The surface energy of films with (11-20) faces and the search for a specified value

Among 9 films with (11-20) faces, one with a surface energy within 0.10 J/m² of 1.83 J/m² is sought. Calculations are performed with PBEsol in Quantum ESPRESSO for a single candidate at a time. The candidates and their mean nearest-neighbour distance, as known from earlier calculations, are given in the table below.

```json
[
  {"candidate": "LiNiSeS(11-20)", "crystal structure": "P3m1", "film": "6.9 Å", "mean nearest-neighbour distance (Å)": 2.272},
  {"candidate": "TiSiC2(11-20)", "crystal structure": "P6_3mc", "film": "6.3 Å", "mean nearest-neighbour distance (Å)": 1.864},
  {"candidate": "CdHg2S3(11-20)", "crystal structure": "P3m1", "film": "8.3 Å", "mean nearest-neighbour distance (Å)": 2.471},
  {"candidate": "Li2Ag2BrCl3(11-20)", "crystal structure": "R3m", "film": "9.5 Å", "mean nearest-neighbour distance (Å)": 2.414},
  {"candidate": "HfNbCN(11-20)", "crystal structure": "P-6m2", "film": "7.4 Å", "mean nearest-neighbour distance (Å)": 2.092},
  {"candidate": "HfTiN2(11-20)", "crystal structure": "P-6m2", "film": "9.1 Å", "mean nearest-neighbour distance (Å)": 2.079},
  {"candidate": "ZrNbN2(11-20)", "crystal structure": "P-6m2", "film": "4.6 Å", "mean nearest-neighbour distance (Å)": 2.035},
  {"candidate": "Pb5SeS4(11-20)", "crystal structure": "R-3m", "film": "6.3 Å", "mean nearest-neighbour distance (Å)": 2.744},
  {"candidate": "GaInSb2(11-20)", "crystal structure": "P3m1", "film": "4.5 Å", "mean nearest-neighbour distance (Å)": 2.647}
]
```

The choice of candidates is guided by earlier results for films with (11-20) faces, in which a larger mean nearest-neighbour distance mostly accompanies a lower surface energy.

The first candidate is HfTiN2(11-20), with a calculated surface energy of 2.92 J/m². The value is above the target. A larger mean nearest-neighbour distance is therefore sought, and Li2Ag2BrCl3(11-20) (2.414 Å) is calculated next, giving 0.24 J/m². A straight line through the last two results puts the target at a mean nearest-neighbour distance of about 2.215 Å. Of the remaining candidates, LiNiSeS(11-20) comes closest, at 2.272 Å, and gives 0.67 J/m². This is too low, so a crystal with a smaller mean nearest-neighbour distance is taken next. The choice is HfNbCN(11-20), with a mean nearest-neighbour distance of 2.092 Å, and it gives 1.84 J/m². It is thus the crystal that was sought, and the search ends here.